Which strain along [110] under uniaxial stress yields the wanted volume per atom for GaAs (zinc blende)

Task: find the strain along [110] under uniaxial stress at which the volume per atom of GaAs (zinc blende) reaches 23.00 Å³, within 0.03 Å³. Calculations with PET-OMAD-S in UPET 0.3.1 answer this. The available settings are -2.4, -1.2, 0, +1.2 and +2.4 %, and nothing in between can be run.

Starting at 0 % yields 22.71 Å³. Current value: too low. It is known that stretching a crystal usually gives it more volume. Accordingly, +1.2 % comes next and gives 22.85 Å³. From the last two runs, a linear estimate gives roughly +2.5 %. +2.4 % is the nearest setting on offer, and it yields 22.98 Å³. This lies within the tolerance. Done in three runs.

For reference, the runs in the order they were carried out:

| strain (%) | volume per atom (Å³) |
|---|---|
| 0 | 22.71 |
| 1.2 | 22.85 |
| 2.4 | 22.98 |